Using GFN1-xTB in tblite, we searched for the biaxial strain in the (0001) plane at which GaInAsP (R3m) has a density of 5.025 g/cm³, within 0.020 g/cm³. Only -2.4, -1.2, 0, +1.2 and +2.4 % are available as settings for the runs.

Starting at +1.2 %, we obtain 4.859 g/cm³.

The current result is too low. Because stretching a crystal usually lowers its density, the search moved to -1.2 %, which gave 5.015 g/cm³.

The search ends at -1.2 %, which gives 5.015 g/cm³. This took two runs.